Locating a required formation energy among crystals that contain zinc

Among 14 crystals that contain zinc, a crystal with a formation energy of -2.3582 eV/atom, within 0.0600 eV/atom, is sought. Candidates are calculated one after another with PBE, using the unnamed code.

The table below lists the mean nearest-neighbour distance of each candidate, as obtained in earlier calculations.

| candidate | structure | mean nearest-neighbour distance (Å) |
|---|---|---|
| ZnAgPt2 | P4/mmm | 2.711 |
| ZnCd3Se3S | Pm | 2.531 |
| TiZn2Ni2Au | P4mm | 2.570 |
| Zn6GeO7 | C2/m | 2.135 |
| ZnGeP2 | I-42d | 2.365 |
| ZnCd5SeS5 | P3m1 | 2.539 |
| ZnCdCu2F8 | Cmme | 1.978 |
| Zn6SnSe7 | I4/mmm | 2.635 |
| MgZn3S4 | R-3m | 2.561 |
| Mg3ZnO4 | Cmmm | 2.124 |
| Zn2Cd2TeSe3 | Pmm2 | 2.569 |
| Mg5Zn3 | Amm2 | 2.934 |
| ZnTe | zinc blende | 2.676 |
| ZrZn2AuPd4 | R-3m | 2.717 |

The choice of the next candidate is guided by earlier results for crystals that contain zinc, in which a larger mean nearest-neighbour distance is mostly accompanied by a higher formation energy.

The first calculation concerns ZnTe. Its formation energy comes out at -0.4646 eV/atom. As the value is too high, a candidate with a smaller mean nearest-neighbour distance is selected, namely Mg3ZnO4, with 2.124 Å. Its result is -2.3337 eV/atom. With this result inside the tolerance, the search identifies this crystal as the one sought.